## Finding the shear strain between [110] and [001] at which CdSiAs2 (I-42d) reaches a target band gap

Which shear strain between [110] and [001] gives CdSiAs2 (I-42d) a band gap of 0.75 eV? We accept results within 0.01 eV. The calculations use SIESTA with PBEsol+D3. The available settings are 0, +1.5, +3 and +4.5 %. Runs at any other setting are not possible.

We start at 0 %. The result is 0.77 eV. The first setting lies at the end of the range. Its value is too high. So the search continues on the one side that is left, with +1.5 %. This gives 0.75 eV. The value matches 0.75 eV within the tolerance, and no further run is needed.